We searched among 12 crystals that contain titanium for one with a density of states at the Fermi level of 1.39 states/eV per atom, within 0.03 states/eV per atom, calculating the density of states at the Fermi level of one candidate at a time with r2SCAN in the unnamed plane-wave code.

Before any runs were made, the mean atomic mass of every candidate was available, and the table listed it.

```
candidate	mean atomic mass (u)
ScTiN2 (P4/mmm)	30.21
Ti4In2NO (P-3m1)	56.39
Ti3Hg (Cu3Au type)	86.05
ZrTiN2 (P4/mmm)	41.78
TiN (rock salt)	30.94
HfTiN2 (P4/mmm)	63.59
TiC (rock salt)	29.94
TiTa (R-3m)	114.41
Ti6Si2B (P-62m)	39.35
Ti3Ni3SiGe2 (P-62m)	54.78
TiSi2 (Immm)	34.68
Ti3Sn (Cu3Au type)	65.58
```

The choice was guided by earlier results for crystals that contain titanium: among them, a higher mean atomic mass mostly came with a higher density of states at the Fermi level. We began with Ti4In2NO and obtained 0.62 states/eV per atom. The last value fell short of the target, so TiTa, with its higher mean atomic mass of 114.41 u, was calculated next, giving 1.37 states/eV per atom. This crystal met the target within the tolerance, and the search ended after two runs.